Finding the biaxial strain in the (0001) plane that gives Al4Se3S (P3m1) the wanted band gap

The question is simple to state: what biaxial strain in the (0001) plane gives Al4Se3S (P3m1) a band gap of 2.06 eV, to within 0.01 eV? Calculations with HSE06 in VASP provide the answer. All structures come from an earlier relaxation with PBE+D3(BJ). The settings at which I am able to carry out runs are -1.5, -1, -0.5 and 0 %.

The first run, at 0 %, gives 1.95 eV.

The first run sat at one end of the available settings and fell short. That leaves me settings on one side only. The next is −0.5 %, and it gives 1.98 eV.

The linear estimate from the last two runs puts the target at about −1.83 %. The nearest setting I can use is −1.5 %, and there I get 2.05 eV.

This result lies within the tolerance of the target value, so no further run is needed.